Finding the right biaxial strain in the (10-10) plane for a target in-plane stress of ZnSiN2 (R3m)

We want to find the biaxial strain in the (10-10) plane at which ZnSiN2 (R3m) has an in-plane stress of -13.1 GPa, to within 1.0 GPa. The calculations use r2SCAN+rVV10 in the unnamed plane-wave code. Only the settings -3, -1.5, +1.5 and +3 % can actually be computed here.

At -1.5 %, the first result is -6.1 GPa. So far the result is too high. We know that more stretching needs more tensile stress. That points us to -3 %, and this run gives -12.7 GPa. That meets the target, so we stop after two runs.